The search covers 13 crystals that contain zinc, looking for a formation energy of -0.8999 eV/atom within 0.0700 eV/atom. I calculated the formation energy for one candidate at a time, with LDA in CP2K.

We already have the mean nearest-neighbour distance of each candidate from previous calculations. They are:

| candidate | mean nearest-neighbour distance (Å) |
|---|---|
| ZnNiAs2Te2 (Pmn2_1) | 2.3741 |
| ZnAl2Te4 (P-42m) | 2.6224 |
| ZnAlGaSe4 (I-4) | 2.3983 |
| Zn5HgTeSe5 (P3m1) | 2.4527 |
| MgZnSeS (Cc) | 2.3731 |
| Zn2Al3GaO8 (Cm) | 1.8864 |
| ZnSn3O4 (Amm2) | 2.0808 |
| MgZnTe2 (P3m1) | 2.6682 |
| TiZnPbS4 (R3m) | 2.4038 |
| ZnGa2Se4 (I-4) | 2.4122 |
| ZnAlInO4 (Imma) | 1.9568 |
| ZnCd2SnO4 (Pmm2) | 2.0381 |
| ZnS (zinc blende) | 2.2989 |

For crystals that contain zinc, earlier results suggest a trend: the mean nearest-neighbour distance and the formation energy tend to rise together, so those with a larger mean nearest-neighbour distance mostly have a higher formation energy. This guides which one to pick. Starting with ZnAlInO4, the calculated formation energy is -2.2789 eV/atom. That is too low, so the next candidate should have a larger mean nearest-neighbour distance: ZnGa2Se4, with a mean nearest-neighbour distance of 2.4122 Å. It gives -0.6290 eV/atom. A straight line through the last two results puts the target at a mean nearest-neighbour distance of about 2.3374 Å. Of the crystals left, MgZnSeS comes nearest (2.3731 Å), and it gives -1.0376 eV/atom. Too low, so the next choice is a crystal whose mean nearest-neighbour distance is larger. That is TiZnPbS4, at 2.4038 Å, and it comes out at -0.8957 eV/atom. This is close enough to the target of -0.8999 eV/atom, so the search ends here, after four runs.